## Finding the biaxial strain in the (001) plane that gives BiSb3Te4S2 (R3m) its target volume per atom

We want the biaxial strain in the (001) plane at which the volume per atom of BiSb3Te4S2 (R3m) comes to 29.9 Å³, give or take 0.1 Å³. Calculations with PET-OMat-S+D3(BJ) in UPET should tell us. For this study, runs are limited to -2.4, -1.2, 0, +1.2 and +2.4 %, with nothing in between.

The first run, at 0 %, gives 29.6 Å³. So far the result is too low. We know that stretching a crystal usually gives it more volume, so that points to +1.2 % as the next setting. It gives 29.9 Å³. Close enough to the target of 29.9 Å³, so we are done after two runs.